At which biaxial strain in the (0001) plane does the density of GaIn3N4 (P3m1) reach 6.408 g/cm³, within 0.006 g/cm³? We answer this with PET-OMat-S calculations in UPET. Only a fixed set of settings can be used. These are 0, +0.5, +1 and +1.5 %.

We begin with 0 % and obtain 6.498 g/cm³. So far the result is too high. Because stretching a crystal usually lowers its density, the next setting is +0.5 %. It gives 6.454 g/cm³. The linear estimate from the last two runs is about +1.02 %. The closest setting we can use is +1 %. There the result is 6.411 g/cm³. This meets the target. The search is over after three runs.